# Finding the pressure that gives MgZn (CsCl type) a target mean nearest-neighbour distance

I wanted to find the pressure at which the mean nearest-neighbour distance of MgZn (CsCl type) reaches 2.76 Å, within 0.01 Å, using AM05 calculations in ABINIT 10.8.3. My runs are restricted to a fixed set of settings, namely 0, 2.5, 5 and 7.5 GPa.

The first run, at 2.5 GPa, gave 2.79 Å. So far the result is too high. It is known that pressure usually brings the atoms closer together. On that basis I continued with 7.5 GPa, which gave 2.72 Å. The linear estimate from the two latest runs is 4.6 GPa. Taking the nearest setting, 5 GPa, I obtained 2.75 Å. The result lies within the tolerance of the target, so no further runs are needed.

The following table gives each run I performed, in the order in which it was done.

```json
[
  {"pressure (GPa)": 2.5, "mean nearest-neighbour distance (Å)": 2.79},
  {"pressure (GPa)": 7.5, "mean nearest-neighbour distance (Å)": 2.72},
  {"pressure (GPa)": 5, "mean nearest-neighbour distance (Å)": 2.75}
]
```